We want a band gap of 0.74 eV for Mo4Se3S5 (Pm), within 0.01 eV. The setting to change is the biaxial strain in the (001) plane. All runs are PBE+D3(BJ) calculations in GPAW. Only a fixed set of settings can be used. These are -1.6, -0.8, 0, +0.8 and +1.6 %.

We begin with 0 % and obtain 0.70 eV. This is too low. One run does not show which way to go, so we try +0.8 %. It gives 0.67 eV. A linear estimate puts the target at about -1.07 %. We choose the nearest setting, -0.8 %. The run gives 0.72 eV. By a straight line through the last two runs, the target lies near -1.44 %. The nearest setting is -1.6 %. It yields 0.75 eV. This is close enough to 0.74 eV. The search ends after four runs.